The aim is to find the pressure that brings the density of Ti4Al2CN (P-3m1) to 4.238 g/cm³, within 0.010 g/cm³. We answer this with PBEsol in GPAW 26.7.0. The available settings are limited to 0, 2.5, 5, 7.5 and 10 GPa.

A first run at 10 GPa gives a value of 4.490 g/cm³.

So far the result is too high. From physics, pressure raises the density. This points to 7.5 GPa, and the run gives 4.431 g/cm³.

A linear estimate from the last two runs places the target near -0.7 GPa. We run the closest available setting, 0 GPa, and obtain 4.239 g/cm³.

This satisfies the tolerance, and the search concludes.